**Pressure needed for a chosen volume per atom in AlBiO3 (R3c)**

For AlBiO3 (R3c), we look for the pressure that brings the volume per atom to 10.6 Å³, to within 0.1 Å³, using PBEsol calculations in VASP 6.6.1. For this, the options are 0, 2.5, 5 and 10 GPa, with nothing outside that list.

The first run, at 0 GPa, gives 11.0 Å³. The current value is too high. It is known that pressure lowers the volume per atom, so 2.5 GPa is the sensible next setting. It gives 10.8 Å³.

The last two runs, joined by a straight line, suggest about 5.0 GPa. At 5 GPa, the nearest setting on offer, the result is 10.6 Å³. This is close enough to 10.6 Å³, and the search ends.